**Searching among crystals of space group Cm that contain oxygen for a given minimum direct gap**

In this exercise we look among 11 crystals of space group Cm that contain oxygen for one with a minimum direct gap of 1.18 eV, within 0.10 eV. The minimum direct gap is calculated for one candidate at a time with r2SCAN+rVV10 in VASP. The crystal structures used here had been relaxed beforehand with PBEsol. The following table shows the known mean atomic mass of all candidates.

```
candidate,mean atomic mass (u)
Ga2SiGeO7,32.0
ScAl2GaO6,26.5
Sc2SiGeO7,27.5
Al2SiGeO7,24.2
Zn2SnO3,49.6
Na3AgH4O4,20.4
Ga3InO6,42.0
In2SiGeO7,40.2
Al3InO6,29.2
CdH2O2,29.3
Ta3VO10,53.8
```

Earlier results for crystals of space group Cm that contain oxygen show that those with a higher mean atomic mass mostly have a smaller minimum direct gap, and we use this to guide the choice of candidates.

We start with Al2SiGeO7, whose minimum direct gap comes out as 4.41 eV. Too high. A crystal with a higher mean atomic mass should bring us closer, so we try Zn2SnO3 with 49.6 u, which gives 1.66 eV. Since we are above the target, the next candidate should have a higher mean atomic mass. We choose Ta3VO10, whose mean atomic mass is 53.8 u, and get 1.11 eV. The search among the crystals is complete, since this one meets the target of 1.18 eV.